Calculations with PET-OMAD-S in UPET search 10 crystals that contain arsenic for a density of 5.256 g/cm³, within 0.050 g/cm³, one candidate at a time.

The following table gives the known mean atomic mass of all candidates.

```
candidate,structure,mean atomic mass (u)
AlGaIn2SbAs3,Cm,84.1
Al2BAsN4,Cm,24.5
In5As4P,R3m,90.5
Al2Ga2In4Sb3As5,Cm,87.0
AlGa2In2SbAs4,Cm,81.8
Al5GaAs6,Pmm2,54.5
In2AsP,P4/mmm,83.9
AlGaSbAs,I2_12_12_1,73.3
Al2In2Sb3As,R3m,90.5
Ga3AsP2,P-4m2,57.7
```

For crystals that contain arsenic, earlier results link a higher mean atomic mass to a higher density in most cases, and the search relies on this link. A calculation for Ga3AsP2, the first candidate, yields 4.575 g/cm³. That is too low, so the next candidate has a higher mean atomic mass: AlGa2In2SbAs4, at 81.8 u. It gives 5.224 g/cm³. The search therefore ends with this crystal, after two runs.